Here 12 crystals of space group Immm that contain nitrogen are screened for a longitudinal speed of sound of 8.413 km/s, with a tolerance of 0.100 km/s, by calculating one candidate after the other with SevenNet-0 in SevenNet. The mean atomic mass, known beforehand for all candidates, is given in the table below.

```
candidate   mean atomic mass (u)
YSc2N3                      36.8
Sc4AlN5                     27.7
HfTi4N5                     44.0
Sc4GaN5                     32.0
Hf2Nb2SiN5                  64.1
Zr2Ti2CrN5                  40.0
Hf3C2N                      95.6
Ti4NbN5                     35.4
Sc4InN5                     36.5
YSc4N5                      33.9
Ti4WN5                      44.5
Ti4TaN5                     44.2
```

Since earlier results for crystals of space group Immm that contain nitrogen show that a higher mean atomic mass mostly comes with a lower longitudinal speed of sound, that relation is used to decide which candidate to try.

1. Starting with Ti4WN5, the calculation gives 7.571 km/s.
2. The value falls short, so the next choice is Sc4AlN5, whose mean atomic mass of 27.7 u is lower. Its result is 9.266 km/s.
3. The last two results, joined by a straight line, suggest a mean atomic mass of about 36.2 u. That makes Sc4InN5 the next choice, with 36.5 u, and it returns 7.868 km/s.
4. A straight line through the last two results puts the target at a mean atomic mass of about 33.1 u. Of the remaining candidates, YSc4N5 comes closest at 33.9 u, and it gives 8.512 km/s.

Since this meets the target value 8.413 km/s, the search is finished.